**Control of the minimum direct gap of Si6SnC7 (R3m) through the shear strain between [0001] and [1-100]**

I searched for the shear strain between [0001] and [1-100] at which the calculated minimum direct gap of Si6SnC7 (R3m) equals 2.303 eV within 0.020 eV. All runs used GFN1-xTB in tblite. I could run the calculations only at the following settings: 0, +2.25, +4.5 and +6.75 %.

A first run at 0 % resulted in 2.485 eV. At the extreme setting used first, the result came out too high. This left settings on one side only, and the following run, at +4.5 %, gave 2.349 eV. A linear estimate from the last two results puts the target near +6.0 %. I used the closest available setting, +6.75 %, which gave 2.260 eV. This search found no suitable setting. For the neighbouring settings +4.5 % and +6.75 %, the results lie on either side of 2.303 eV, each outside the tolerance. I take +6.75 %, at 2.260 eV, as the closest, and linear interpolation suggests about +5.7 %.

All of the calculations discussed above are summarised in the following table in order of execution.

\begin{tabular}{lr}
\hline
strain (\%) & minimum direct gap (eV) \\
\hline
0 & 2.485 \\
4.5 & 2.349 \\
6.75 & 2.260 \\
\hline
\end{tabular}